Which share of Mo replaced by W brings the ionisation energy of MoS2 (single layer) to 6.040 eV, within 0.008 eV? HSE06@PBE calculations in GPAW are made at several settings to find out. Geometries were taken from a prior relaxation with PBEsol. Runs are available only at 0, 25, 50, 75 and 100 %.

The run at 25 % comes first and gives 6.002 eV. The first value falls short of the target. A run at 75 % is needed to show the direction and yields 5.920 eV. By a straight line through the two latest values, the target lies at about 2 %. At 0 %, the nearest setting, the result is 6.042 eV. This meets the target of 6.040 eV within the tolerance, and the search stops after three runs.

All runs are listed below in the order in which they were carried out.

```
share replaced (%)  ionisation energy (eV)
25                                   6.002
75                                   5.920
0                                    6.042
```